# Finding the thickness of a film with (010) faces at which OsP2 (Pnnm) attains a chosen minimum direct gap

Using HSE06 in VASP 6.6.1, I searched for the thickness of a film with (010) faces at which the calculated minimum direct gap of OsP2 (Pnnm) equals 1.320 eV to within 0.001 eV. All calculations start from structures that I relaxed previously with r2SCAN. Calculations can be carried out only at the following settings: 5.9, 8.8, 11.8 and 14.7 Å.

The first run, at 5.9 Å, gave 1.164 eV. My first run, at an end of the range of settings, fell short of the target. With every remaining setting on one side of it, I continued with 11.8 Å and obtained 1.320 eV. With this value inside the tolerance, I stopped the search after two runs in total.